This entry searches 11 crystals that contain magnesium for a minimum optical phonon frequency of 60.85 cm⁻¹. A deviation of 4.00 cm⁻¹ is accepted. Each candidate is calculated in turn with PBEsol+D3 in SIESTA 5.4.2. Earlier calculations give the mean nearest-neighbour distance of each candidate. The table lists these values.

<table>
<tr><th>candidate</th><th>structure</th><th>mean nearest-neighbour distance (Å)</th></tr>
<tr><td>MgZnO2</td><td>R-3m</td><td>2.10</td></tr>
<tr><td>MgSn3O4</td><td>I4mm</td><td>2.10</td></tr>
<tr><td>MgGeN2</td><td>P3m1</td><td>1.88</td></tr>
<tr><td>SrMgSe2</td><td>R-3m</td><td>2.85</td></tr>
<tr><td>MgCd3Se2S2</td><td>P3m1</td><td>2.51</td></tr>
<tr><td>MgSn3O4</td><td>Amm2</td><td>2.12</td></tr>
<tr><td>Mg2ZnCdO4</td><td>Pm</td><td>1.99</td></tr>
<tr><td>MgO2</td><td>Pa-3</td><td>1.69</td></tr>
<tr><td>CaMg2Bi2</td><td>P-3m1</td><td>2.98</td></tr>
<tr><td>MgGa2GeN4</td><td>Pmm2</td><td>1.89</td></tr>
<tr><td>Mg2TeSe</td><td>Pmn2_1</td><td>2.62</td></tr>
</table>

Earlier results for crystals that contain magnesium show a trend. Those with a larger mean nearest-neighbour distance mostly have a lower minimum optical phonon frequency. This guides the choice of candidate.

The calculation for SrMgSe2 comes first. Its minimum optical phonon frequency is 121.78 cm⁻¹. This is above the target. The next candidate should have a larger mean nearest-neighbour distance. The choice is CaMg2Bi2 (2.98 Å), which gives 61.19 cm⁻¹. This crystal is the one that was looked for.